Which of 12 crystals that contain gold has a density of states near the Fermi level of 0.39 states/eV per atom, within 0.01 states/eV per atom? We calculate the density of states near the Fermi level for one candidate at a time, with PBE+D3 in GPAW. Before these calculations, the structures had been relaxed with PBEsol.

Here are the candidates with their mean atomic mass, which is already known.

```
candidate	structure	mean atomic mass (u)
Cu2Ag3AuSn2	Pm	111
CeAuSn	P6_3mc	152
MgAu	CsCl type	111
Li2AuSn	F-43m	82
InAu3Sb	P2/m	165
LiInCuAu	F-43m	96
CdAuSn2	P-3m1	137
Al4CuAu	I422	61
Au3IBr2	I4/mmm	146
Cd2Au3	C2/m	163
In2Ag3Au	P-6m2	125
Cu2Ag3AuSn2	Amm2	111
```

Earlier results for crystals that contain gold show a pattern. Those with a higher mean atomic mass mostly have a higher density of states near the Fermi level. This guides the choice of the next candidate. First up is In2Ag3Au, with a density of states near the Fermi level of 0.23 states/eV per atom. That falls short. Next is CdAuSn2, whose mean atomic mass is higher at 137 u. The calculation yields 0.37 states/eV per atom. Draw a straight line through the last two points. It reaches the target at a mean atomic mass of roughly 139 u. Au3IBr2, at 146 u, is the closest match left. It gives 0.39 states/eV per atom. This crystal is the one that was sought, and the search stops.